**Looking for a target bulk modulus among crystals of space group P-3m1**

Using PET-MAD-S 1.6 in UPET 0.3.1, we calculate the bulk modulus of 9 crystals of space group P-3m1 one by one until one comes within 8.00 GPa of 267.16 GPa. Here is the mean nearest-neighbour distance of each candidate, taken from earlier calculations.

```json
[
  {"candidate": "Ta3WC2", "mean nearest-neighbour distance (Å)": 2.17},
  {"candidate": "AlIn2AsP2", "mean nearest-neighbour distance (Å)": 2.67},
  {"candidate": "Ga2Ag9Sn", "mean nearest-neighbour distance (Å)": 2.89},
  {"candidate": "Ti3CN2", "mean nearest-neighbour distance (Å)": 2.12},
  {"candidate": "CaLa3Sn2", "mean nearest-neighbour distance (Å)": 3.31},
  {"candidate": "SrMg2P2", "mean nearest-neighbour distance (Å)": 2.71},
  {"candidate": "Ti2MoN3", "mean nearest-neighbour distance (Å)": 2.12},
  {"candidate": "InAu3Bi4", "mean nearest-neighbour distance (Å)": 2.94},
  {"candidate": "Ge3SeS2", "mean nearest-neighbour distance (Å)": 2.74}
]
```

To choose among the candidates, we lean on earlier results for crystals of space group P-3m1. In those, a larger mean nearest-neighbour distance mostly came with a lower bulk modulus.

We start with CaLa3Sn2, which gives 45.33 GPa. That is too low. The next candidate, Ta3WC2, has a smaller mean nearest-neighbour distance (2.17 Å) and gives 265.47 GPa. The result falls inside the tolerance, so this crystal is the one we were after.